Adjusting biaxial strain in the (100) plane to reach a target mean nearest-neighbour distance for Ca4SnPbO8 (P2/m)

Which biaxial strain in the (100) plane gives Ca4SnPbO8 (P2/m) a mean nearest-neighbour distance of 2.203 Å, within 0.001 Å? Each run is a PBE calculation in VASP. Only the settings -3, -2, -1 and 0 % are open for runs.

Initial setting -3 % gives 2.196 Å. Current value: too low. It is known that stretching a crystal usually moves its atoms apart. This points to -2 % as the next setting, and it gives 2.203 Å. This is within the tolerance, so the search ends.